Calculations with r2SCAN in VASP are used to find out at which share of Ti replaced by Hf the volume per atom of Ti3NiSi4 (Pm) equals 15.160 Å³, within 0.100 Å³. Only the following settings are available for runs: 0, 33.3, 66.7 and 100 %.

The run at 100 % comes first and gives 16.140 Å³. The result at the extreme setting exceeds the target, which leaves settings on a single side. Of these, 33.3 % is the next to run, and it returns 15.186 Å³. That is within the tolerance, and the search is complete.